**Finding the share of K replaced by Rb that gives K2SeBr3Cl3 (R-3m) a chosen formation energy**

At which share of K replaced by Rb does the formation energy of K2SeBr3Cl3 (R-3m) reach -1.2680 eV/atom, within 0.0020 eV/atom? Calculations with r2SCAN+D3(BJ) in VASP answer this. Runs can be made at 0, 25, 50, 75 and 100 % only.

The search starts at 50 %. This gives -1.2894 eV/atom. The result is too low. A second run at 75 % shows the direction. It gives -1.3003 eV/atom. A linear estimate from the last two runs puts the target near 1 %. The closest setting is 0 %, which gives -1.2690 eV/atom. The result lies within the tolerance. No further runs were needed.